### Target density among crystals of two elements

Goal: a density of 4.22 g/cm³ ± 0.10 g/cm³ among 10 crystals of two elements. Candidates are calculated one by one (PBE+D3, CP2K). Each candidate's mean atomic mass is known beforehand and given below.

| candidate | mean atomic mass (u) |
|---|---|
| GaSb (wurtzite) | 95.74 |
| LaB12 (Fm-3m) | 20.66 |
| InAu (CsCl type) | 155.89 |
| GeO2 (P4_12_12) | 34.88 |
| NaSb (NiAs type) | 72.38 |
| LiCl (zinc blende) | 21.20 |
| AsTe (rock salt) | 101.26 |
| InSe (P-6m2) | 96.90 |
| SnS2 (Fd-3m) | 60.94 |
| Te2Se (C2) | 111.39 |

In earlier results for crystals of two elements, mean atomic masses and densities mostly rise together, a higher mean atomic mass going with a higher density. This guides the choice.

Start with InAu: 12.48 g/cm³. To come down, the search turns to a lower mean atomic mass: GeO2 (mean atomic mass 34.88 u) yields 3.88 g/cm³. Too low, hence SnS2, with mean atomic mass 60.94 u, which is higher. It gives 4.22 g/cm³. This matches 4.22 g/cm³ within the tolerance, so this crystal is the one looked for.